This memo records a search among 10 crystals that contain strontium for a band gap of 2.06 eV within 0.10 eV, calculating one candidate at a time with PBE in VASP 6.6.1. For each candidate, formation energy is already available from earlier calculations:

```
candidate           formation energy (eV/atom)
BaSrHf2O6 (Cmmm)                         −3.39
SrZrGa4Pd4 (P4mm)                        −0.61
Sr4S3O (Pm-3m)                           −2.15
BaSrHfSnO6 (R-3m)                        −2.80
SrGeTeSe6 (P312)                         −0.29
Sr2I2O (Ibam)                            −2.24
BaSrCl2F2 (Imma)                         −3.27
Sr2MgTeO6 (Fm-3m)                        −2.31
SrMnPb2 (I4/mmm)                         −0.04
BaSrHfNbO6 (F-43m)                       −3.08
```

Earlier results for crystals that contain strontium show that a higher formation energy mostly goes with a smaller band gap. This guides the choice among crystals that contain strontium.

The search starts with BaSrHf2O6, which gives 3.60 eV.

To bring the value down, a crystal with a higher formation energy is taken: Sr2MgTeO6, at −2.31 eV/atom. Its result is 2.24 eV.

Joining the last two results by a straight line gives a formation energy of roughly −2.17 eV/atom for the target. The closest candidate left is Sr4S3O, with −2.15 eV/atom. It gives 2.12 eV.

This is the crystal sought, and the search ends.